In this search, the setting that changes is the strain along [001] under uniaxial stress, and the goal is a volume per atom of 25.088 Å³ for ZnCdSe2 (P-4m2), within 0.010 Å³. All runs use PBEsol in Quantum ESPRESSO 7.5. It helps to keep in mind that the calculations cover just -3, -2, -1 and 0 %, and nothing beyond these settings.

A first calculation at 0 % yields 25.155 Å³.

With the current result too high, physics offers a clear hint: stretching a crystal usually gives it more volume. Following that hint, the search moves to −2 %, which gives 25.035 Å³.

A linear estimate from the last two runs puts the target near −1.1 %. The nearest setting we can use is −1 %, and it yields 25.093 Å³.

This is close enough to the target of 25.088 Å³, so the search stops after three runs.